We are looking for a crystal with an electron affinity of 1.587 eV, give or take 0.080 eV, among 8 films with (110) faces. Each candidate is calculated in turn with HSE06@PBE, using GPAW. The crystal structures had been relaxed beforehand with PBEsol.

Earlier calculations give the following values of band gap for the candidates.

| candidate | crystal structure | film | band gap (eV) |
|---|---|---|---|
| GaAgTe2(110) | I-42d | 6.7 Å | 1.4 |
| MgO(110) | rock salt | 13.4 Å | 3.7 |
| GeSnTeSe(110) | P4mm | 11.8 Å | 0.8 |
| SiCO4(110) | C222_1 | 4.4 Å | 8.4 |
| BeSe(110) | zinc blende | 9.1 Å | 3.0 |
| Li4PC2N3(110) | Amm2 | 4.0 Å | 4.1 |
| ZnCl2(110) | I-42d | 7.8 Å | 5.4 |
| YAl2N3(110) | Cmc2_1 | 10.0 Å | 3.1 |

For films with (110) faces, earlier data show a smaller electron affinity mostly accompanying a larger band gap. That trend informs which candidate comes next. The calculation for BeSe(110), the first candidate, gives 3.469 eV. As the result is above the target, the next candidate should have a larger band gap. SiCO4(110), at 8.4 eV, comes out at 1.560 eV. This crystal is the one sought, and the search ends.